Using PBEsol in Quantum ESPRESSO, we search for the biaxial strain in the (001) plane that gives MgSc2V2Cd (Cmmm) a volume per atom of 18.89 Å³, within 0.02 Å³. The choice is limited to 0, +0.8, +1.6 and +2.4 %, because runs were possible only at these settings.

A first run at 0 % results in 18.63 Å³.

Up to this point the value was too low. It is known that stretching a crystal usually gives it more volume, so the search moved to +0.8 % and obtained 18.75 Å³.

A linear estimate based on the last two runs points to about +1.73 %. We therefore run at +1.6 %, the closest available setting, and obtain 18.86 Å³.

Going in the same direction, the next run is at +2.4 %, since the last step was not large enough. The result is 18.95 Å³.

The target of 18.89 Å³ lies between the results for +1.6 % and +2.4 %, which are neighbours among the available settings. Neither result is within the tolerance, so the search found no matching setting. The nearest is +1.6 % at 18.86 Å³, and linear interpolation puts the target at about +1.87 %.